Target: mean nearest-neighbour distance of Zn2CdS3 (Imm2) equal to 2.3530 Å ± 0.0010 Å, varying the biaxial strain in the (100) plane. Method: PBEsol, run in CP2K. Only the settings -0.5, 0, +0.5 and +1 % can be computed.

At 0 % the calculation yields 2.3587 Å. Present result: too high. Relevant relation: stretching a crystal usually moves its atoms apart. Next setting: -0.5 %. Result at -0.5 %: 2.3524 Å. With this result the target of 2.3530 Å is reached within the tolerance, and the search stops. Exact 2.3530 Å: about -0.452 %, by interpolation between runs.